## YTaO4 (P2/c): finding the right share of O replaced by Se for a target lattice parameter a

So for YTaO4 (P2/c), we're looking for the share of O replaced by Se where the lattice parameter a comes out at 5.14 Å, within 0.01 Å. The runs are HSE06, done in the unnamed plane-wave code. The choices are 0, 3.12, 6.25 and 12.5 %. Those are the only settings we can run.

We start at 12.5 %. That gives 5.27 Å. Too high at the extreme setting. So we can drop that end and look only the other way. 3.12 % is next. The result is 5.14 Å. That is within the tolerance. We stop here.